I want to know at which share of Cl replaced by I the volume per atom of Cs2Ge2Br3Cl3 (Cm) comes to 35.2 Å³, within 0.3 Å³. To find out, I run LDA calculations in GPAW. The settings at which I am able to carry out runs are 0, 33.3, 66.7 and 100 %.

A run at 0 % comes first, and it yields 29.3 Å³.

At the extreme setting I started from, the result was too low. With just one direction left open, 33.3 % is next, and it gives 31.4 Å³.

A linear estimate based on the last two runs gives about 94 %. Since 100 % is the nearest setting available, I run it and find 35.2 Å³.

The result is close enough to the target, so I end the search after three runs.

The following table gives all of these runs in the order in which I made them.

```
share replaced (%)  volume per atom (Å³)
0                                   29.3
33.3                                31.4
100                                 35.2
```